The transverse speed of sound of 13 crystals of the CdI2 type is calculated one by one with PET-OMAD-S in UPET until one comes to 1.2 km/s within 0.1 km/s.

For every candidate the mean atomic mass is available beforehand:

| candidate | mean atomic mass (u) |
|---|---|
| NbMo2 | 95 |
| NbRe2 | 155 |
| V2C | 38 |
| SrPb2 | 167 |
| Ta2Nb | 152 |
| Ag2F | 78 |
| Ta2C | 125 |
| CaSi2 | 32 |
| BaSi2 | 64 |
| V2B | 38 |
| CaGe2 | 62 |
| PdTe2 | 121 |
| NaGe2 | 56 |

In earlier results for crystals of the CdI2 type, those whose mean atomic mass is higher mostly have a lower transverse speed of sound. The selection follows this rule, restricted to crystals of the CdI2 type.

The search begins with Ag2F, whose transverse speed of sound comes out at 1.7 km/s. Too high: the search moves to a higher mean atomic mass, choosing PdTe2 (121 u). The result is 1.8 km/s. With PdTe2, the result moved the wrong way despite its mean atomic mass. Other factors play a part, and the search goes on. The next candidate, Ta2Nb, has a higher mean atomic mass of 152 u and gives 1.5 km/s. The next candidate, SrPb2, has a higher mean atomic mass of 167 u and gives 1.2 km/s. With this result the crystal meets the target of 1.2 km/s, after four runs in all.